Tuning the volume per atom of ZrHfN (Cmmm) by pressure

At which pressure does the volume per atom of ZrHfN (Cmmm) come to 15.19 Å³, within 0.06 Å³? We answer this with calculations using PBEsol in VASP 6.6.1. Only the settings 0, 4, 8 and 16 GPa were available for the calculations.

We start at 0 GPa, which gives 15.38 Å³. The value so far is too high. Since pressure lowers the volume per atom, the next setting should lie on the side that corrects this, so we try 8 GPa, which gives 14.82 Å³. A straight line through the last two runs reaches the target at about 2.7 GPa. The nearest available setting is 4 GPa, which gives 15.09 Å³. Between the neighbouring settings 0 GPa and 4 GPa, the result passes from one side of 15.19 Å³ to the other, yet neither value is within the tolerance. We therefore keep 4 GPa, which gives 15.09 Å³. A straight line through the two results suggests that the target would be met at about 2.6 GPa.

The table below lists all the runs described above, in the order in which they were made.

| pressure (GPa) | volume per atom (Å³) |
|---|---|
| 0 | 15.38 |
| 8 | 14.82 |
| 4 | 15.09 |